At which pressure does the lattice parameter b of AlB3N4 (Imm2) reach 24.7510 Å, within 0.2000 Å? Calculations with rev-vdW-DF2 in VASP answer this. Calculations can be done at 0, 1.5, 3, 4.5 and 6 GPa and at no other setting.

The first run, at 6 GPa, gives 24.3142 Å.

It is known that pressure usually shortens the lattice parameters. With the current value too low, the search continues at 4.5 GPa, which yields 24.8443 Å.

This is within the tolerance, and the search ends.